## A search of crystals of three elements for a given effective electron mass

Among 10 crystals of three elements, one with an effective electron mass of 0.101 mₑ, within 0.020 mₑ, is sought. Calculations use RPBE in VASP, one candidate per run. The table lists the minimum direct gap of every candidate, taken from earlier calculations.

| candidate | minimum direct gap (eV) |
|---|---|
| AlBP2 (P3m1) | 1.18 |
| RbYS2 (R-3m) | 3.11 |
| Si2PbN4 (I-42d) | 0.78 |
| Ge2SnO6 (C222) | 2.35 |
| Al5InAs6 (P31m) | 1.31 |
| MgGeN2 (P2_1/c) | 2.14 |
| Ge2N2O (Cmc2_1) | 2.41 |
| Sc2SO2 (I4/mmm) | 2.29 |
| Zn2TeSe (P3m1) | 0.49 |
| Sc3In2N5 (I4/mmm) | 0.47 |

In earlier results for crystals of three elements, the minimum direct gap and the effective electron mass mostly rise together. A candidate with a larger minimum direct gap is therefore expected to have a larger effective electron mass.

AlBP2 is calculated first and gives 0.297 mₑ.

The result is above target. Next is Zn2TeSe, with a smaller minimum direct gap of 0.49 eV, giving 0.083 mₑ.

This is close enough to 0.101 mₑ. The crystal sought has been found after two runs.